Calculations with PET-MAD-S 1.6, run in UPET, can tell us at which share of Te replaced by Se the lattice parameter b of HfTeS (single layer) comes to 6.419 Å, within a tolerance of 0.009 Å. The calculations can only be carried out at a fixed set of settings, namely 0, 25, 50, 75 and 100 %.

The search opens at 0 %, with a result of 6.612 Å. The first run already used a setting at one end of the available range, and its result came out too high. That leaves only settings on one side to try, so the next run uses 50 %. It gives 6.511 Å. A linear estimate from the last two runs puts the target near 96 %. The nearest setting we can use is 100 %, and it yields 6.423 Å. This result is within the tolerance, which brings the search to an end.

Taken together, the runs described above look like this, listed in the order they were performed.

| share replaced (%) | b (Å) |
|---|---|
| 0 | 6.612 |
| 50 | 6.511 |
| 100 | 6.423 |